Which of 9 crystals that contain phosphorus has a density of 7.023 g/cm³, within 0.200 g/cm³? We calculate the density for one candidate at a time, with PBE+D3(BJ) in the unnamed plane-wave code. The mean atomic mass needs no new calculation. The table shows it for each candidate.

| candidate | structure | mean atomic mass (u) |
|---|---|---|
| Cu2WP2Cl2 | Fmm2 | 63.40 |
| BP | R-3m | 20.89 |
| MoPBr | P6_3mc | 68.94 |
| GaB3P2N2 | Cm | 24.01 |
| VPSe2S2 | P3m1 | 50.66 |
| PtP2 | P-3m1 | 85.68 |
| ZrP5 | Cmcm | 41.02 |
| Al4B4P5N3 | Imm2 | 21.75 |
| GaB3P2N2 | Imm2 | 24.01 |

For crystals that contain phosphorus, earlier results link the two properties: when the mean atomic mass is higher, the density is mostly higher. We choose candidates with this in mind.

First we calculate Al4B4P5N3. We get 2.579 g/cm³. Below the target. Next comes PtP2, with a higher mean atomic mass of 85.68 u. It gives 9.841 g/cm³. A straight line through the last two results puts the target at a mean atomic mass of about 60.87 u. Cu2WP2Cl2 comes nearest among those left, with 63.40 u. It gives 4.954 g/cm³. The linear estimate gives a mean atomic mass of about 72.83 u. Of the crystals left, MoPBr lies nearest, at 68.94 u. We get 6.268 g/cm³. Compare the remaining candidates with the range from 68.94 u to 85.68 u. The results so far and the search rule put the wanted mean atomic mass inside this range. No untried candidate lies inside it. The search therefore ends without a result. Of the crystals computed, MoPBr gives the closest value, 6.268 g/cm³.